Adjusting strain along [001] under uniaxial stress to reach a chosen minimum direct gap in La2LuAlO6 (C2/m)

This search varies the strain along [001] under uniaxial stress for La2LuAlO6 (C2/m). The target minimum direct gap is 3.891 eV, within 0.007 eV. Each run is a calculation with PBE+D3 in CP2K 2026.2. Calculations can be done at -1.6, -0.8, 0, +0.8 and +1.6 % and at no other setting.

The first run, at 0 %, gives 3.859 eV. The value so far is too low. A second run follows at +1.6 %, to see which way to go. Result: 3.765 eV. Drawing a straight line through the last two results points to about -0.54 %. The next run is at -0.8 %, the nearest possible. It gives 3.888 eV. The target 3.891 eV is met within the tolerance. The search ends here.